### Screening of crystals of space group P-62m for a target refractive index

The objective was a refractive index of 1.92, within 0.02, from one of 9 crystals of space group P-62m. Candidates were calculated one after another in the unnamed code with r2SCAN.

Earlier calculations had given the following values of band gap for the candidates.

| candidate | band gap (eV) |
|---|---|
| K4GeCS6 | 1.87 |
| BaSr5O6 | 3.35 |
| ThK2F6 | 7.25 |
| ThRb2F6 | 7.12 |
| CaF2 | 7.86 |
| SrF2 | 7.70 |
| Mg6SeS5 | 3.87 |
| ThCs2F6 | 7.02 |
| BaF2 | 7.09 |

The candidates were ordered using a trend found in earlier results for crystals of space group P-62m: those with a larger band gap mostly had a lower refractive index.

The search started with CaF2, which gave 1.53. With the result too low, the search moved to a smaller band gap: BaSr5O6 (3.35 eV), which gave 1.93. The result met the target of 1.92 within the tolerance, so this was the crystal being sought.